This search examines 14 crystals of space group Cm for a minimum direct gap of 1.307 eV, with a tolerance of 0.100 eV. Each candidate is calculated individually with PBE, using VASP.

The candidates and their volume per atom, as known from earlier calculations, are given in the table below.

| candidate | volume per atom (Å³) |
|---|---|
| Si4Sn | 23.1 |
| Tl6SbAsO6 | 23.3 |
| Zn2CdHgTe4 | 32.9 |
| KScCd2F8 | 19.4 |
| HfGePb2N4 | 16.8 |
| Sc5GaN6 | 13.3 |
| ScZn2Al3O8 | 10.6 |
| In4Te2SeS | 31.1 |
| Zn2Al3InO8 | 10.8 |
| YScB2N4 | 12.5 |
| Zn3Be3Se2S4 | 18.3 |
| CaMgC4 | 14.3 |
| MgZn3Te4 | 30.8 |
| Al2Ga3InAs6 | 24.6 |

The choice of candidates is guided by earlier results for crystals of space group Cm, in which a larger volume per atom mostly accompanies a smaller minimum direct gap.

The first calculation, for ScZn2Al3O8, gives 2.800 eV. The value is above the target. A larger volume per atom is therefore sought, and KScCd2F8 (19.4 Å³) is calculated next, giving 3.594 eV. Against the expected tendency, KScCd2F8 gives a value further from the target. This shows that the volume per atom alone does not determine the outcome, and the search proceeds. As the result exceeds the target, the next candidate should have a larger volume per atom. Zn2CdHgTe4, at 32.9 Å³, is chosen and yields 0.304 eV. According to a linear estimate based on the last two results, the target corresponds to a volume per atom of about 28.8 Å³. MgZn3Te4, at 30.8 Å³, is the closest candidate remaining and gives 1.168 eV. This is too low, so a crystal with a smaller volume per atom is taken next. The choice is Tl6SbAsO6, with a volume per atom of 23.3 Å³, and it gives 1.302 eV. It is thus the crystal that was sought, and the search ends here.